Finding the pressure that gives Li2Te (antifluorite) the wanted mean nearest-neighbour distance

At which pressure does the mean nearest-neighbour distance of Li2Te (antifluorite) come to 2.75 Å, within 0.01 Å? Calculations with PBEsol in ABINIT answer this. Keep in mind that calculations are possible at 0, 1.5, 3 and 4.5 GPa only.

Starting at 0 GPa, the result is 2.79 Å.

So far the result is too high, and it is known that pressure usually brings the atoms closer together. The search therefore continues with 3 GPa and obtains 2.71 Å.

Taking a straight line through the last two points, the target falls at about 1.5 GPa. Running at the nearest setting, 1.5 GPa, gives 2.75 Å.

With this, the result is within the tolerance and we stop after three runs.